## Which of the films with (11-20) faces that contain phosphorus has the electron affinity we need

The question was which of these 11 films with (11-20) faces that contain phosphorus reaches an electron affinity of 4.37 eV, give or take 0.04 eV. I worked through them one by one with PBEsol in Quantum ESPRESSO. The structures themselves come from an earlier relaxation with PBE.

I already had the band gap of every candidate from previous calculations, listed below.

\begin{tabular}{lrrr}
\hline
candidate & crystal structure & film & band gap (eV) \\
\hline
GaInP2(11-20) & P3m1 & 8.1 Å & 1.613 \\
GaAlP2(11-20) & R3m & 7.8 Å & 1.278 \\
AlB2AsP2(11-20) & P3m1 & 7.0 Å & 0.712 \\
Al2AsP(11-20) & R3m & 13.9 Å & 0.849 \\
B2PN(11-20) & R3m & 5.8 Å & 1.123 \\
InP(11-20) & wurtzite & 14.7 Å & 0.962 \\
B2SbP(11-20) & P3m1 & 8.7 Å & 0.347 \\
Al2PN(11-20) & P3m1 & 5.2 Å & 1.359 \\
GaInAsP(11-20) & P3m1 & 6.2 Å & 1.035 \\
Mg2PCl(11-20) & P3m1 & 7.9 Å & 1.472 \\
Li2ZnCdP2(11-20) & R3m & 4.2 Å & 1.406 \\
\hline
\end{tabular}

For films with (11-20) faces that contain phosphorus, previous results suggest that a larger band gap tends to mean a smaller electron affinity, and I picked candidates accordingly.

First up was Al2PN(11-20), at 4.05 eV.

Too low. Next I took B2PN(11-20), whose band gap is smaller (1.123 eV), and got 4.28 eV.

The last two points, on a straight line, suggest a band gap of about 1.031 eV. Among those left, GaInAsP(11-20) is nearest with 1.035 eV. It came out at 4.39 eV.

So this one fits, and I did not need to look further.